# A crystal with the wanted density among crystals that contain nitrogen

Question: which of 10 crystals that contain nitrogen reaches a density of 6.498 g/cm³, to within 0.090 g/cm³? Candidates are run one after another with PET-OMat-S in UPET 0.3.1.

For each candidate, the mean atomic mass is already available:

| candidate | structure | mean atomic mass (u) |
|---|---|---|
| ZrNb2CN2 | I4/mmm | 53 |
| ScAlInN3 | C2/m | 38 |
| Ti2Nb3CrN6 | P3m1 | 43 |
| YNbSN2 | P-6m2 | 48 |
| SiGe5N8 | F-43m | 36 |
| Nb4N3 | I4/mmm | 59 |
| ZrTi3MoN5 | R3m | 40 |
| YIn3N4 | P2_1/m | 61 |
| ZrHf2CN2 | P3m1 | 81 |
| TiNbCN | P4/mmm | 42 |

Earlier results for crystals that contain nitrogen show that those with a higher mean atomic mass mostly have a higher density. This helps decide which candidate to try next.

A first calculation for Ti2Nb3CrN6 gives a density of 6.949 g/cm³. Too high. We move to a lower mean atomic mass and try ZrTi3MoN5 (40 u), which gives 6.532 g/cm³. This is the crystal the search was after, found after two runs.